The target is a mean nearest-neighbour distance of 2.9796 Å for SrAu2 (P6/mmm), with a tolerance of 0.0020 Å. The setting varied is biaxial strain in the (0001) plane. Each run is a PBE calculation in GPAW. Only -1.5, -1, -0.5 and 0 % can be used as settings.

Starting at 0 % gives a value of 2.9908 Å.

So far the result is too high. Since stretching a crystal usually moves its atoms apart, the search moves to −1 %. The value there is 2.9694 Å.

The next setting comes from a straight line through the last two runs, which gives about −0.52 %. The nearest available choice is −0.5 %. The run there gives 2.9798 Å.

That is within the allowed distance from 2.9796 Å. The search is complete.